This section determines, by HSE06@PBE calculations in GPAW 26.7.0, the thickness of a film with (001) faces that brings the minimum direct gap of MgO (rock salt) to 5.16 eV within 0.01 eV. The geometries were taken from a prior relaxation with r2SCAN. Calculations are available only at the following settings: 4.2, 6.3, 8.4 and 10.5 Å.

The search begins at 6.3 Å, where the value obtained is 5.07 eV. Result below target, direction unknown. Second run at 10.5 Å: 5.21 eV. With the target enclosed between the values at 6.3 Å and 10.5 Å, the next setting is 8.4 Å, which lies between them. It yields 5.16 eV. With this result the target of 5.16 eV is reached within the tolerance, and the search stops.